A target band gap among crystals of space group R3

Which of the 14 crystals of space group R3 has a band gap of 1.3 eV, within 0.1 eV? We calculate the band gap of one candidate after another with r2SCAN in VASP.

We begin from the mean nearest-neighbour distances obtained in earlier calculations, shown for each candidate in the table that follows.

```
candidate    mean nearest-neighbour distance (Å)
LuAl4In3O12                                1.933
Ca2TiSnO6                                  2.044
Ru4Si3Ge                                   2.397
Na2TaNbS6                                  2.389
AlRu2BiO6                                  1.986
Mg2ZrSiO6                                  1.875
LuAlGa2S6                                  2.378
Ga7As6P                                    2.421
KNaNb2O6                                   2.041
Al3GaPd4                                   2.552
Sc2SnPbO6                                  2.102
Al9CoNi5                                   2.413
Si5Sn3                                     2.477
Cu3Au2PdSn6                                2.638
```

Within crystals of space group R3, those with a larger mean nearest-neighbour distance have in earlier results mostly shown a smaller band gap, so the mean nearest-neighbour distance serves as a guide when choosing among the candidates.

1. Beginning with Ga7As6P, we find a band gap of 1.1 eV.
2. The result is too low, so we pick Na2TaNbS6, which has a smaller mean nearest-neighbour distance of 2.389 Å. Its calculation gives 1.2 eV.

We have therefore found the crystal in question and can stop here.